Using PBEsol in the unnamed code, the biaxial strain in the (10-10) plane is varied until the volume per atom of LaGa3Pd2 (P6/mmm) lies within 0.040 Å³ of 18.174 Å³. Runs are possible at -1.2, 0, +1.2 and +2.4 % only, so the answer has to be one of these settings.

The search begins at 0 %, with a result of 17.911 Å³. The value so far is too low. Since stretching a crystal usually gives it more volume, the next setting is +2.4 %, which gives 18.431 Å³. The last two runs, joined by a straight line, point to about +1.2 %. The run is made at +1.2 %, the nearest available setting, with a result of 18.168 Å³. The run at +1.2 % gives 18.168 Å³, which meets the target of 18.174 Å³, after three runs in all.

In the table below, the runs described so far are listed in the order in which they were carried out.

| strain (%) | volume per atom (Å³) |
|---|---|
| 0 | 17.911 |
| 2.4 | 18.431 |
| 1.2 | 18.168 |